We look for the biaxial strain in the (0001) plane at which TiNb3Al2C2 (P-3m1) has a mean nearest-neighbour distance of 2.3300 Å. A deviation of up to 0.0010 Å is accepted. Each run is a PBE calculation with VASP 6.6.1. Only the settings -2, -1, 0, +1 and +2 % are available for runs.

At 0 %, the first calculation gives 2.3402 Å. So far the result is too high. From physics, stretching a crystal usually moves its atoms apart. The next setting is chosen on the side this points to. −1 % gives 2.3335 Å. The last change helped but did not reach the target. We go further, to −2 %, and get 2.3269 Å. No setting reaches the target of 2.3300 Å. The results for −2 % and −1 % lie on either side of it. Neither is within the tolerance. The closest is −2 %, with 2.3269 Å. A straight line between the two results reaches the target at about −1.5 %.